**Finding the share of Ti replaced by Sc at which Ti (hcp) reached a chosen mean nearest-neighbour distance**

The task was to find the share of Ti replaced by Sc that brought the mean nearest-neighbour distance of Ti (hcp) to 2.856 Å, within 0.007 Å. Each run was a PET-OMAD-S calculation done in UPET. We restricted ourselves to 0, 12.5, 50, 87.5 and 100 %, because no calculations could be carried out at any other setting.

We started at 100 % and got 3.166 Å. We had started at one end of the range, and the result there was already too high. Because no setting lay further out on that side, the search could only continue in the other direction. The next run used 50 % and returned 2.886 Å. The value moved toward the target but did not reach it. We went further to 12.5 %, which gave 2.857 Å. This was within the tolerance, so the search stopped here.